## Volume per atom of GaSb (zinc blende) tuned by share of Sb replaced by Bi

Goal: a volume per atom of 30.274 Å³ (within 0.200 Å³) for GaSb (zinc blende), to be reached by adjusting the share of Sb replaced by Bi. All runs used r2SCAN in VASP. The runs were limited to 0, 25, 50, 75 and 100 %. No other settings were possible.

The series began at 75 %, with a result of 31.194 Å³.
Too high. With only one point the direction was not known, so a second run followed at 50 %, giving 30.412 Å³.
The result lay within the tolerance, so the search stopped there.